This section determines the pressure required for CoNi4Si10 (I4/m) to reach a mean nearest-neighbour distance of 2.2854 Å within 0.0020 Å. All runs were performed in VASP at the r2SCAN level. Runs can be carried out at 0, 2.5, 5 and 10 GPa and at no other settings.

An initial calculation at 0 GPa resulted in 2.3057 Å. As the result is too high and pressure usually brings the atoms closer together, the search was moved accordingly. With 5 GPa, 2.2854 Å was obtained. The required value of 2.2854 Å is reproduced within the tolerance. No further settings were tried.